Among 8 crystals of space group P4/mmm, we look for one with a bulk modulus of 107 GPa, to within 1 GPa. Candidates are calculated one after another with PET-MAD-S 1.6 in UPET 0.3.1. Before the search, the formation energy of each candidate is known from previous calculations, as listed below.

```
candidate    formation energy (eV/atom)
Rb4HCl3                         −1.7304
Na2ClF                          −2.3961
Ti4Al5Ag                        −0.3795
SrCaPBr                         −1.7032
HgSnTeSe                        −0.2335
SrCaPCl                         −1.8503
SrLi4Se2Cl2                     −1.7651
SrCaPI                          −1.4321
```

The choice of candidate rests on a trend from earlier results for crystals of space group P4/mmm. Those with a higher formation energy mostly show a higher bulk modulus.

We start with Na2ClF and obtain 34 GPa. This is too low, so the next candidate has a higher formation energy: Ti4Al5Ag, at −0.3795 eV/atom. It gives 107 GPa. That meets the tolerance. The search ends here after two runs.